## The mean nearest-neighbour distance of MgHgS2 (P-4m2) as a function of biaxial strain in the (001) plane

We determine the biaxial strain in the (001) plane at which the mean nearest-neighbour distance of MgHgS2 (P-4m2) reaches 2.4669 Å, within 0.0009 Å, using LDA calculations in CP2K 2026.2. Calculations are available only at -2, -1, 0, +1 and +2 %.

The first run, at 0 %, gives 2.4630 Å. The value so far is too low. Since stretching a crystal usually moves its atoms apart, the next run used +2 %, which gave 2.4719 Å. Drawing a straight line through the last two results gives about +0.9 % for the target. At +1 %, the nearest setting available, the result is 2.4674 Å. The result meets the target of 2.4669 Å within the tolerance, ending the search after three runs.